We want the biaxial strain in the (010) plane at which ZnSiN2 (Pna2_1) has a density of 4.697 g/cm³, to within 0.007 g/cm³, and we find it with MACE-MPA-0 calculations in MACE 0.3.16. Only 0, +0.8, +1.6 and +2.4 % are available as settings for the runs.

At 0 %, the first calculation comes out at 4.744 g/cm³. The value so far is too high. Since stretching a crystal usually lowers its density, the next setting to try is +0.8 %, which gives 4.695 g/cm³.

This meets the target of 4.697 g/cm³ within the tolerance, so no further runs are needed. In all, the search took two runs. Between the runs, an interpolation puts the exact value of 4.697 g/cm³ at about +0.767 %.